## Which of the sheets that contain aluminium reaches a given band gap

The question here is which of 10 sheets that contain aluminium reaches a band gap of 1.94 eV, within 0.06 eV. Candidates are calculated one after the other with PBEsol, using the unnamed plane-wave code. For each candidate, the mean nearest-neighbour distance is already known from previous calculations. These values are listed below.

| candidate | mean nearest-neighbour distance (Å) |
|---|---|
| Al6TeSe3S2 | 2.4131 |
| AlClO | 2.0124 |
| Li3AlGa2S6 | 2.3234 |
| Al6Se5S | 2.4136 |
| AlIn5TeSe3S2 | 2.5311 |
| AlPd5I2 | 2.6790 |
| Al2GaIn3Se6 | 2.5415 |
| AlGaIn10Te12 | 2.7472 |
| GaAl3N4 | 1.8026 |
| Al5InTeSe3S2 | 2.4231 |

Among sheets that contain aluminium, earlier results suggest that the band gap mostly falls as the mean nearest-neighbour distance rises. The search uses this to choose the next candidate.

1. Al5InTeSe3S2 is calculated first, with a result of 1.59 eV.
2. The last result is too low, so a crystal with a smaller mean nearest-neighbour distance is next: Li3AlGa2S6, whose mean nearest-neighbour distance is 2.3234 Å. It gives 2.73 eV.
3. By a linear estimate from the last two results, the target corresponds to a mean nearest-neighbour distance near 2.3925 Å. The closest remaining candidate is Al6TeSe3S2 (2.4131 Å), which yields 1.94 eV.

The search stops here, since this crystal is the one that was looked for.